Calculations with PET-OMAD-S in UPET were used to find the biaxial strain in the (010) plane giving TiTaRe2 (Pmmm) a mean nearest-neighbour distance of 2.6693 Å, within 0.0010 Å. No runs were possible between or beyond the listed settings, which were -1, 0, +1 and +2 %.

At 0 %, the first run gave 2.6774 Å. The result exceeded the target, but a single run gave no direction. A second run at +2 % gave 2.6626 Å. A straight line through the last two runs reached the target at about +1.1 %. The nearest setting available, +1 %, gave 2.6697 Å. With this the target was reached within the tolerance. The search took three runs in total.